For Ni2PdPtSi4 (Pm), the question is which biaxial strain in the (100) plane gives a density of 7.941 g/cm³, to within 0.010 g/cm³. It is answered with CHGNet 0.3.0 calculations in the chgnet package. No settings other than -2, -1, 0, +1 and +2 % are available for calculation.

First run: 8.070 g/cm³ at 0 %.

+2 % is chosen next because the value is too high and stretching a crystal usually lowers its density. It gives 7.942 g/cm³.

That meets the target of 7.941 g/cm³ within the tolerance, and the search stops after two runs.